Here the task is to pick, out of 8 crystals that contain silicon, one whose effective hole mass is 0.8 mₑ, within 0.1 mₑ. Each candidate is run separately with PBE+rVV10L in VASP. All calculations start from structures already relaxed with PBEsol. Based on earlier calculations, the candidates have the following band gap:

```
candidate  structure  band gap (eV)
SiC           P6_3mc          2.183
Si3Ge3N8          Pm          3.273
In2SiGeO7         Cm          2.451
Si5SnC6         P3m1          0.646
Cd2SiGeO6        R-3          1.859
ZrSiC2           R3m          0.984
HfSi5C6         P3m1          1.024
Al3Si6N11       P4bm          1.197
```

To pick the next candidate, it helps that earlier results for crystals that contain silicon show the effective hole mass mostly rising with the band gap: a larger band gap tends to mean a larger effective hole mass. The first candidate is Cd2SiGeO6, and its effective hole mass comes out as 1.9 mₑ. Too high. Moving to a smaller band gap, the next candidate is Si5SnC6 at 0.646 eV, giving 0.6 mₑ. From a linear estimate, the target should be near a band gap of 0.833 eV. Among the remaining crystals, ZrSiC2 (0.984 eV) is closest and gives 0.8 mₑ. It falls within the tolerance, so the crystal has been found.